This search looks for the share of Al replaced by In that gives Al3GaO6 (Cm) a formation energy of −1.562 eV/atom, with a tolerance of 0.060 eV/atom. All runs use PBE in Quantum ESPRESSO 7.5. The available settings are limited to 0, 33.3, 66.7 and 100 %.

A first calculation at 66.7 % yields −1.883 eV/atom.

The value is below the target. To find the direction, a second run is made at 0 %, giving −2.678 eV/atom.

By a straight line through the two latest values, the target lies at about 94 %. At 100 %, the nearest setting, the result is −1.577 eV/atom.

This meets the target of −1.562 eV/atom within the tolerance, and the search stops after three runs.